### Determination of the biaxial strain in the (0001) plane that gave NiSe2 (CdI2 type) the wanted Fermi velocity

Calculations with LDA in Quantum ESPRESSO were run to find the biaxial strain in the (0001) plane that brought the Fermi velocity of NiSe2 (CdI2 type) to 5.031 ×10⁵ m/s within 0.005 ×10⁵ m/s. The geometries used were taken from prior relaxations with r2SCAN+D3(BJ). Runs were restricted to -2.4, -1.2, 0, +1.2 and +2.4 %.

The first run, at 0 %, gave 4.998 ×10⁵ m/s. The first value was below the target. A probe at -2.4 % was made next and yielded 4.941 ×10⁵ m/s. A straight-line estimate through the last two results gave roughly +1.4 %. Rounded to the nearest available setting, +1.2 %, this yielded 5.021 ×10⁵ m/s.

The change was in the right direction but too small. A run further on, at +2.4 %, gave 5.033 ×10⁵ m/s. That value lay within the tolerance, and the search was closed. Interpolated between the runs, exactly 5.031 ×10⁵ m/s would have been reached at about +2.20 %.